The question is which of 12 crystals that contain tin has an effective electron mass of 0.402 mₑ, within 0.020 mₑ. The effective electron mass is calculated one candidate at a time with rev-vdW-DF2 in CP2K 2026.2. All calculations start from structures that r2SCAN had already relaxed. Earlier calculations give the minimum direct gap for every candidate. The following table lists them.

| candidate | structure | minimum direct gap (eV) |
|---|---|---|
| Si2SnO6 | C222 | 3.4 |
| Ba2ZrSnO6 | Fm-3m | 4.1 |
| CsLiSn4Cl10 | I422 | 3.0 |
| Hf2GeSnO8 | Cmmm | 1.9 |
| Mg4ZrSnO8 | P2/m | 3.6 |
| Ge3Sn2Te4Se | R3m | 0.6 |
| KLiSn4Cl10 | I422 | 3.0 |
| GeSnO4 | Pnc2 | 1.4 |
| Si3Sn3N8 | R3 | 1.6 |
| In2Sn2O7 | Fd-3m | 0.6 |
| Si3SnO8 | P2/m | 3.0 |
| NaLiSn4Cl10 | I422 | 2.9 |

Within crystals that contain tin, the minimum direct gaps and effective electron masses from earlier results mostly rise together. A larger minimum direct gap thus points to a larger effective electron mass. This guides which candidate is tried next.

Candidate one is Ba2ZrSnO6. Its calculated effective electron mass is 0.447 mₑ.

This is too high. A crystal with a smaller minimum direct gap is next: Mg4ZrSnO8, with 3.6 eV. It gives 0.415 mₑ.

This is the crystal that was looked for. No further candidates need to be checked.